We want a volume per atom of 20.6 Å³ for Na2LiS3 (Amm2), within 0.1 Å³. The setting to change is the biaxial strain in the (001) plane. All runs are PBEsol calculations in GPAW. Only a fixed set of settings can be used. These are -2, -1, 0, +1 and +2 %.

At -1 %, the first run gives 19.8 Å³. From physics we know that stretching a crystal usually gives it more volume. The current value is too low, so we move to 0 %. The result is 20.1 Å³. Fit a straight line to the last two points. It predicts the target at about +1.7 %. So we try +2 %, which gives 20.6 Å³. This meets the target. The search is over after three runs.